Here is a search problem. For GeSn2Se6 (P-31m), at which biaxial strain in the (0001) plane does the mean nearest-neighbour distance come to 2.599 Å within 0.003 Å? The runs use r2SCAN+D3(BJ) in GPAW. For this exercise, a calculation can be done at -1.2, 0, +1.2 and +2.4 %, but not in between or beyond these values.

At +2.4 %, the first calculation gives 2.631 Å. With the result too high, we use a piece of physics: stretching a crystal usually moves its atoms apart. That puts the next setting at +1.2 %, and the calculation gives 2.617 Å.

The last two runs define a straight line that meets the target at around -0.3 %. At 0 %, the closest setting, we get 2.604 Å. The last step went the right way but not far enough, so we go further to -1.2 %. This gives 2.591 Å. Neither -1.2 % nor 0 % gives a result within the tolerance, although the target of 2.599 Å lies between them and they are neighbouring settings. The nearer one is 0 %, at 2.604 Å. If we join the two results with a straight line, the target is reached at about -0.5 %.

The table below lists every run described above, in the order in which it was made.

```
strain (%)  mean nearest-neighbour distance (Å)
2.4                                       2.631
1.2                                       2.617
0                                         2.604
-1.2                                      2.591
```